### Searching crystals of space group P4/mcc for a target formation energy

We search 12 crystals of space group P4/mcc for one with a formation energy of −0.59 eV/atom, within 0.10 eV/atom. Each candidate is calculated in turn with PBEsol in VASP.

Here are the volumes per atom of the candidates, from calculations done before.

\begin{tabular}{lr}
\hline
candidate & volume per atom (Å³) \\
\hline
Sr2MgWO6 & 12.5 \\
La2ScAlO6 & 11.9 \\
Sr2TaGaO6 & 12.3 \\
TaSe4 & 22.0 \\
TaTe4 & 28.7 \\
Sr2ZrHfO6 & 13.6 \\
TaS4 & 18.2 \\
Nb4NiSn & 17.3 \\
TaCl4 & 30.8 \\
Sr2ZrSnO6 & 13.5 \\
Sr2GaSbO6 & 12.3 \\
Sr2TiSnO6 & 12.5 \\
\hline
\end{tabular}

Earlier results for crystals of space group P4/mcc show that those with a larger volume per atom mostly have a higher formation energy. This guides the choice of candidates.

We start with Sr2TaGaO6, which gives −2.86 eV/atom.

Since the value is too low, we move to TaSe4, which has a larger volume per atom (22.0 Å³). The result is −0.54 eV/atom.

The search ends here, since this crystal is the one sought.